## Finding a crystal of the required effective hole mass among crystals that contain silicon

We are looking for a crystal with an effective hole mass of 2.08 mₑ, give or take 0.08 mₑ, among 12 crystals that contain silicon. Each candidate is calculated in turn with MS2, using VASP 6.6.1. The geometries used here come from an earlier relaxation with PBEsol.

From earlier work, the minimum direct gap of each candidate is as follows.

| candidate | structure | minimum direct gap (eV) |
|---|---|---|
| MgAg2SiTe4 | I-4 | 1.2 |
| Si3CO8 | C2 | 6.4 |
| TiSiSn2O8 | P3m1 | 3.4 |
| MgAg2SiS4 | I-4 | 2.4 |
| TiSiC2 | P3m1 | 1.3 |
| HfSi2SnO8 | I-4m2 | 3.3 |
| Si3GeO8 | C2/m | 4.5 |
| Si4PbC5 | I-4 | 2.7 |
| TiSiC2 | R3m | 1.6 |
| HfZn2SiO6 | R3 | 3.9 |
| Hf2SiN4 | Cc | 2.6 |
| HfSi2GeO8 | I-4m2 | 1.9 |

Among crystals that contain silicon, a larger minimum direct gap has mostly gone with a larger effective hole mass in earlier results. The search uses this as a guide. The first candidate is TiSiSn2O8, and its effective hole mass comes out as 3.17 mₑ. Too high. Moving to a smaller minimum direct gap, we try TiSiC2 (P3m1) (1.3 eV), which gives 0.41 mₑ. By a linear estimate the target sits at a minimum direct gap of about 2.6 eV, so the next candidate is Hf2SiN4, with 2.6 eV, the nearest of those left. Result: 2.10 mₑ. This crystal meets the target of 2.08 mₑ, so no further candidates need checking.